To settle which strain along [100] under uniaxial stress yields a transverse strain of 0.65 % for TiAu4 (I4/m), within 0.06 %, a series of MACE-MPA-0 calculations was run in MACE 0.3.16. Runs are available at -1.5, -0.75, +0.75 and +1.5 % and at no other settings.

The first run, at -0.75 %, gives 0.31 %. It is known that a crystal that is stretched in one direction usually shrinks across it. Since the value found so far is too low, the search shifts accordingly to -1.5 %, where the result is 0.63 %. This result is close enough to the target of 0.65 %, and the search stops.